## Matching a target volume per atom among crystals that contain caesium

This search looked for a crystal among 15 crystals that contain caesium whose volume per atom came to 44.9 Å³ within 2.0 Å³, calculating each candidate in turn with PBE in VASP.

The known values of mean atomic mass for the candidates were:

```
candidate,mean atomic mass (u)
CsCuS2 (C2/c),65
Cs3Ru (Cu3Au type),125
CsNi2 (I4/mmm),83
CsAgAs (P-6m2),105
CsI4 (F-43m),128
Cs2Ru (cubic Laves),122
CsC2 (P3_121),52
Cs3Ge2S3 (R-3m),80
Cs2LiMoF6 (Fm-3m),48
Cs3B (Im-3m),102
CsRe (CsCl type),160
CsGaH4 (Pnma),34
CsCu6 (Pm-3m),73
CsCl (rock salt),84
Cs2Au (CdI2 type),154
```

For crystals that contain caesium, earlier results showed that the volume per atom was mostly larger where the mean atomic mass was higher. The search made use of this. The first candidate, CsI4, gave a volume per atom of 53.0 Å³. Since the value was above the target, the search moved to a lower mean atomic mass with CsAgAs, at 105 u, which gave 33.8 Å³. Following a straight line through the two latest results, the target lay at a mean atomic mass of about 118 u. Cs2Ru, at 122 u, was the nearest of those left and gave 40.3 Å³. A linear estimate from the last two results placed the target near a mean atomic mass of 134 u. The closest remaining candidate was Cs3Ru, at 125 u, which gave 45.7 Å³. With this result, the crystal that had been sought was found after four runs.